Here the strain along [100] under uniaxial stress is varied until the calculated transverse strain of Cd2Ge2AsP3 (C2) lies within 0.06 % of -0.29 %. All runs use vdW-DF-cx in SIESTA 5.4.2. Runs are possible only at the following settings: -2, -1, +1 and +2 %.

The search begins at -2 %, where the calculation gives 0.62 %. It is known that a crystal that is stretched in one direction usually shrinks across it. With the value so far too high, the workflow continues on the side this indicates and calculates +1 %, which yields -0.32 %. The result is within the tolerance, so the workflow accepts it and stops the search. An interpolation between the calculated points places the exact value of -0.29 % at about +0.90 %.